Which of 12 crystals of space group P2_1/m has a volume per atom of 13.4 Å³, within 0.5 Å³? The volume per atom was calculated for one candidate at a time with PBE in VASP.

The following table gives the previously known mean atomic mass for every candidate.

| candidate | mean atomic mass (u) |
|---|---|
| HfNbO4 | 56 |
| PtIrSi2 | 111 |
| TaNbO5 | 51 |
| Sn2PbTe2Se | 130 |
| SrCrGa3 | 70 |
| Li2TaNbGe2O10 | 37 |
| NiIrSiGe | 88 |
| VIn2AgP7 | 55 |
| ZrHf2Ni3Si3 | 79 |
| ZrHfSe4 | 98 |
| HfTi2N3 | 53 |
| HfTiSe4 | 90 |

For crystals of space group P2_1/m, earlier results indicate that the volume per atom is mostly larger where the mean atomic mass is higher. The choice of candidates follows this tendency.

1. For VIn2AgP7, the first candidate, the calculated volume per atom is 20.9 Å³.
2. To lower the result, a candidate with a lower mean atomic mass is needed. Li2TaNbGe2O10, at 37 u, gives 12.6 Å³.
3. As the result falls short of the target, the search moves to a higher mean atomic mass. The next candidate, TaNbO5 (51 u), yields 14.1 Å³.

With three runs completed, the search is closed without a result. The wanted crystal is expected to have a mean atomic mass somewhere between 37 u and 51 u, according to the results and the rule followed throughout, and no untried candidate meets this condition. The closest value was 14.1 Å³, found for TaNbO5.